# Selecting among crystals that contain oxygen by band gap

Task: find which of 11 crystals that contain oxygen has a band gap of 2.515 eV, within 0.200 eV. Band gap is calculated one candidate at a time with vdW-DF-C09 in SIESTA. Geometries come from an earlier relaxation with HSE06. Candidates and their mean atomic mass, known beforehand:

| candidate | mean atomic mass (u) |
|---|---|
| TiSiO4 (P6_3mc) | 23.32 |
| ScTaPb2O6 (Fm-3m) | 73.63 |
| La2MgHfO6 (R-3) | 57.66 |
| InGaZnO4 (R3m) | 44.85 |
| Ti3SiO8 (P3m1) | 24.97 |
| Ca2ScRuO6 (C2/m) | 32.22 |
| SiO2 (P6_3/mmc) | 20.03 |
| ZrSn3O8 (Immm) | 47.95 |
| TiO2 (P6_3/mmc) | 26.62 |
| ScTaSn2O6 (Fm-3m) | 55.93 |
| SiO2 (P3_221) | 20.03 |

The choice is guided by earlier results for crystals that contain oxygen: where the mean atomic mass is higher, the band gap is mostly smaller.

1. Candidate one, La2MgHfO6, yields 4.385 eV.
2. The value is too high. ScTaPb2O6, whose mean atomic mass is higher at 73.63 u, gives 2.534 eV.

The result lies within the tolerance, so the search stops at this crystal.